At which biaxial strain in its plane does the band gap of ZrHfSe2S2 (single layer) come to 0.498 eV, within 0.030 eV? The search answers this with PBEsol calculations in GPAW. Calculations are available only at -2, -1, 0, +1 and +2 %.

A first calculation at 0 % yields 0.578 eV. The target is lower than this. To learn which way to go, a second run is made at +1 %. It yields 0.701 eV. A straight line through the last two runs reaches the target at about -0.7 %. The nearest available setting is -1 %. It gives 0.446 eV. The search ends without a match. The results for the adjacent settings -1 % and 0 % bracket the target of 0.498 eV. Both miss the tolerance. The nearer result is 0.446 eV, from -1 %. A straight line between them crosses the target at about -0.6 %.